**Screening crystals of space group P4/mmm for a target shear modulus**

Which of 13 crystals of space group P4/mmm has a shear modulus of 89 GPa, within 3 GPa? We calculate the shear modulus with SevenNet-l3i5 in SevenNet, one candidate at a time.

The following table collects the volume per atom of the candidates, as obtained in earlier calculations.

\begin{tabular}{lr}
\hline
candidate & volume per atom (Å³) \\
\hline
Ti2TaAl3 & 16.543 \\
Sr2NbAsO6 & 13.617 \\
Cr6PdRuN2 & 11.424 \\
Ba3ZrSn2O9 & 14.930 \\
KNaTa2O6 & 12.862 \\
Mg3BN3 & 10.900 \\
La2AlFeO6 & 11.574 \\
BaSrTa2O6 & 13.777 \\
Nb4TlO5F & 14.005 \\
Ba3HfSn2O9 & 14.736 \\
Cs2AgPBr6 & 33.091 \\
Ca6SiGeO2 & 21.167 \\
MnCrSe2 & 19.066 \\
\hline
\end{tabular}

Earlier results for crystals of space group P4/mmm show that those with a larger volume per atom mostly have a lower shear modulus, and we use this to guide the choice.

Ba3HfSn2O9 is the first candidate. Its result is 93 GPa. The result is too high. Going to a larger volume per atom leads us to Ba3ZrSn2O9 (volume per atom 14.930 Å³), with a result of 90 GPa. This crystal meets the target within the tolerance, and no further candidates need to be checked.